# The biaxial strain in the (001) plane that gives Ta2O5 (Cmmm) a chosen effective hole mass

Calculations with PBE, run in Quantum ESPRESSO, were used to find the biaxial strain in the (001) plane that brings the effective hole mass of Ta2O5 (Cmmm) to 2.221 mₑ, allowing a deviation of 0.006 mₑ. Calculations for this entry are available only at -1.5, 0, +1.5 and +3 %.

At +1.5 %, the starting point, the calculation yields 2.278 mₑ. That is above the target, but one run alone does not reveal the direction to take. A second run at +3 % yields 2.332 mₑ. Taking a straight line through the previous two runs, the target falls at about -0.1 %, and the closest setting that can be used, 0 %, produces 2.236 mₑ. Since the target has not yet been reached, the search continues in the same direction to -1.5 %, where the result is 2.217 mₑ. The result lies within the allowed deviation from the target, so the search ends after four runs. If one interpolates between the runs, the point where the value is exactly 2.221 mₑ lies near -1.18 %.